For 15 crystals that contain zirconium, PBE calculations in CP2K 2026.2 determine the density of states near the Fermi level one crystal at a time until one matches 0.405 states/eV per atom within 0.030 states/eV per atom. Each candidate already has a volume per atom from earlier calculations. The table collects these values.

| candidate | volume per atom (Å³) |
|---|---|
| Zr2ZnNiGe2 (Immm) | 16.75 |
| ZrTi3Si2Ge2 (Pm) | 16.35 |
| ZrHf4N5 (R-3m) | 11.73 |
| ZrTaGe2 (P4/mmm) | 19.30 |
| ZrW3Si4 (Pmm2) | 15.84 |
| ZrTaSiN (R3m) | 14.78 |
| ZrCoH3 (Cmcm) | 8.01 |
| ScZrTaV (Pmm2) | 19.23 |
| Zr3PtSi4 (Pm) | 17.51 |
| ZrNb3 (P2/m) | 19.16 |
| ZrSi3Ge3C (R3m) | 19.08 |
| Zr4Hf3Pb (Pmm2) | 23.45 |
| ZrTaSi2 (P4/mmm) | 18.20 |
| ZrVSi (P4/nmm) | 16.50 |
| ZrNbSiN (R3m) | 14.95 |

The search draws on a trend from earlier results: crystals that contain zirconium with a larger volume per atom mostly have a higher density of states near the Fermi level.

The search begins with ZrTaGe2, which gives 0.529 states/eV per atom. The result exceeds the target. We pick ZrTaSi2, with a smaller volume per atom of 18.20 Å³, and obtain 0.522 states/eV per atom. Too high, so we choose Zr2ZnNiGe2, whose volume per atom is smaller at 16.75 Å³. Its result is 0.424 states/eV per atom. This crystal reaches the target of 0.405 states/eV per atom within the tolerance, and the search stops.